Here 10 crystals of four elements are searched for a maximum zone-centre phonon frequency without LO shift of 646.27 cm⁻¹, within 20.00 cm⁻¹. MACE-MPA-0 runs in MACE take them one after another. For each candidate, earlier calculations have already given the mean nearest-neighbour distance:

```json
[
  {"candidate": "Ga4CdCuO8", "structure": "F-43m", "mean nearest-neighbour distance (Å)": 2.032},
  {"candidate": "CoNiRuSi6", "structure": "Imm2", "mean nearest-neighbour distance (Å)": 2.344},
  {"candidate": "TiNbSi2Ge2", "structure": "F222", "mean nearest-neighbour distance (Å)": 2.610},
  {"candidate": "SrFePdGe2", "structure": "I-4m2", "mean nearest-neighbour distance (Å)": 2.645},
  {"candidate": "HfTi2NiSi4", "structure": "Pm", "mean nearest-neighbour distance (Å)": 2.437},
  {"candidate": "ScAlIn2O6", "structure": "R3", "mean nearest-neighbour distance (Å)": 2.007},
  {"candidate": "Rb4AuIrC4", "structure": "P-3m1", "mean nearest-neighbour distance (Å)": 2.181},
  {"candidate": "TiNbVO6", "structure": "Cm", "mean nearest-neighbour distance (Å)": 1.965},
  {"candidate": "ScZn4AlO7", "structure": "P6_3/mmc", "mean nearest-neighbour distance (Å)": 1.979},
  {"candidate": "BaSnPb2O6", "structure": "P4/mmm", "mean nearest-neighbour distance (Å)": 2.320}
]
```

For crystals of four elements, a larger mean nearest-neighbour distance has mostly come with a lower maximum zone-centre phonon frequency without LO shift in earlier results, and the choice uses this. The first candidate is HfTi2NiSi4. Its maximum zone-centre phonon frequency without LO shift comes out as 400.75 cm⁻¹. Too low. A crystal with a smaller mean nearest-neighbour distance comes next: CoNiRuSi6, at 2.344 Å. It gives 372.34 cm⁻¹. The result for CoNiRuSi6 moved away from the target, against the rule of thumb. Mean nearest-neighbour distance is not all that counts. To bring the value up, the next candidate has a smaller mean nearest-neighbour distance: Rb4AuIrC4 (2.181 Å). It returns 1709.64 cm⁻¹. A straight line through the last two results puts the target at a mean nearest-neighbour distance of about 2.311 Å. Closest among those left is BaSnPb2O6 (2.320 Å), which gives 645.93 cm⁻¹. That matches 646.27 cm⁻¹ within the tolerance, so this is the crystal.